Young's modulus among crystals of space group P4/mmm

Which of 13 crystals of space group P4/mmm has a Young's modulus of 98 GPa, within 8 GPa? Candidates are calculated one by one with PET-MAD-S 1.6 in UPET.

Volume per atom of the candidates, from earlier calculations:

| candidate | volume per atom (Å³) |
|---|---|
| LaSc2S4Cl | 28.9 |
| AgPt | 16.2 |
| InCu2Ag | 15.3 |
| Ba3ZnP2S | 33.4 |
| LiBi | 23.8 |
| RbCu4Te3 | 23.9 |
| LaYSb2 | 32.6 |
| Cs2IBr | 44.6 |
| AgIr2W | 15.4 |
| WMoO6 | 13.6 |
| Li3TlTeSe2 | 26.7 |
| Sn2SbI | 33.0 |
| SrCaPI | 31.2 |

Among crystals of space group P4/mmm, earlier results link a larger volume per atom to a lower Young's modulus in most cases. The search uses this to pick the next candidate.

Starting with Sn2SbI, the Young's modulus comes out as 27 GPa. Result too low. Next candidate LiBi, volume per atom 23.8 Å³, smaller than before. Result 32 GPa. The result is below target, so AgPt, with a smaller volume per atom of 16.2 Å³, is next. It gives 102 GPa. This crystal meets the target within tolerance. The search stops here.